We calculate the lattice parameter a of 13 crystals with the half-Heusler structure one by one with PBEsol in VASP 6.6.1 until one reaches 6.825 Å within 0.050 Å.

We already know the mean atomic mass of all candidates, as the following table shows.

| candidate | mean atomic mass (u) |
|---|---|
| VNiSb | 77.1 |
| InNiSb | 98.4 |
| AlNiCu | 49.7 |
| ScPdSn | 90.0 |
| NbInPt | 134.3 |
| NbFeSb | 90.2 |
| VPtSi | 91.4 |
| TmNiBi | 145.5 |
| ErHgSn | 162.2 |
| LiZnSb | 64.7 |
| MgHgSb | 115.6 |
| MnCoS | 48.6 |
| TaRuP | 104.3 |

Earlier results for crystals with the half-Heusler structure show that those with a higher mean atomic mass mostly have a larger lattice parameter a, and this guides the choice.

We start with MnCoS, which gives 5.348 Å.

Too low. We therefore turn to ErHgSn, whose mean atomic mass is higher at 162.2 u, and obtain 6.846 Å.

This crystal is the one the search looks for, so it ends here.